On finding a specified band gap among crystals that contain silicon

This section searches 10 crystals that contain silicon for a band gap of 5.88 eV within 0.20 eV, calculating one candidate at a time with PW91 in GPAW. The structures used here are those obtained earlier by relaxation with PBE. For all candidates the mean atomic mass is available in advance. It is listed below.

| candidate | structure | mean atomic mass (u) |
|---|---|---|
| SiO2 | P6_222 | 20.0 |
| Hf2SiGeO8 | R3m | 48.8 |
| Si8GeSnC10 | C222 | 26.8 |
| NbSi2Ge2C | P3m1 | 51.1 |
| HfSi | Cmcm | 103.3 |
| SiGeO4 | Cmmm | 27.5 |
| CaLi2Si | P4/mmm | 20.5 |
| SiGe | Cm | 50.4 |
| Pt7SiGe | P3m1 | 162.9 |
| CoNi2RuSi8 | P4mm | 41.8 |

For crystals that contain silicon, previous calculations indicate that the band gap is mostly smaller where the mean atomic mass is higher. The candidates are selected on this basis.

1. The first calculation, for Hf2SiGeO8, yields a band gap of 4.51 eV.
2. The result falls short of the target. The next candidate is therefore SiO2, whose mean atomic mass is lower at 20.0 u. Its result is 5.79 eV.

With this result the search among the crystals is complete, after two runs.